This page tracks a search: what pressure brings the net spin moment per atom of Fe2NiSi (F-43m) to 1.000 μB, to within 0.005 μB? The calculations use LDA in FLEUR. We relax the crystal structures with PBEsol before these calculations. We can run the calculations only at 0, 5, 10, 15 and 20 GPa.

Starting at 0 GPa, we obtain 1.030 μB. Our first run sits at an extreme setting, and its value comes out too high. Only settings on one side remain, so we try 10 GPa next, which gives 0.977 μB.

The linear estimate from the last two runs points to about 5.7 GPa, so we run the nearest setting, 5 GPa, and get 1.003 μB. This meets the target of 1.000 μB within the tolerance, which ends the search after three runs.